We want the volume per atom of LiMo6Se8 (R-3) to come to 19.86 Å³, within 0.01 Å³, and ask which strain along [1-100] under uniaxial stress achieves this. The answer comes from PBEsol calculations in VASP. The choice is restricted to 0, +1, +2 and +3 %, since these are the only settings at which a run can be made.

Our first calculation is made at 0 %. It gives 19.67 Å³. So far the value is too low. Physics gives a clear hint here: stretching a crystal usually gives it more volume. Following that hint, we move to +1 % and obtain 19.73 Å³. By a straight-line estimate from the two latest runs, we need about +3.2 %. The closest setting is +3 %, which gives 19.86 Å³. This result lies within the tolerance, which completes the search.

For reference, every run from the steps above is collected in the following table, in the order in which it was made.

```
strain (%),volume per atom (Å³)
0,19.67
1,19.73
3,19.86
```